The minimum direct gap of Ge8Te3Se2S3 (C2/m) depends on the pressure. Using PBE0 in VASP 6.6.1, we search for the setting that brings it to 0.82 eV, within 0.04 eV. The calculations use structures that had previously been relaxed with r2SCAN. Calculations can be carried out only at the following settings: 0, 1.5, 3 and 6 GPa.

Starting at 0 GPa, the value comes out as 0.93 eV.

An initial value above the target, obtained at the limit of the range, left settings on only one side to try. Next was 1.5 GPa: 0.81 eV.

With this value the target of 0.82 eV is met within the tolerance, and the search is finished.

By interpolation, the setting giving exactly 0.82 eV is about 1.38 GPa.